We seek the biaxial strain in the (0001) plane at which Al2AsP (P3m1) has a mean nearest-neighbour distance of 2.4352 Å, to within 0.0010 Å. The mean nearest-neighbour distance is calculated with MACE-MPA-0 using MACE. Consider only 0, +1, +2 and +3 %, since runs at any other setting are not possible here.

A first calculation at 0 % gives 2.4157 Å. The current result is too low. It is known that stretching a crystal usually moves its atoms apart. The search therefore moves to +1 %, which gives 2.4245 Å. A straight line through the last two runs reaches the target at about +2.2 %. The nearest available setting is +2 %, which gives 2.4330 Å. Right direction, too small a step. At +3 % the calculation gives 2.4388 Å. The search ends without a setting that meets the target 2.4352 Å. The results for the neighbouring settings +2 % and +3 % bracket it, yet both lie outside the tolerance. Setting +2 % comes closest, with 2.4330 Å. By linear interpolation, the target would be reached at about +2.4 %.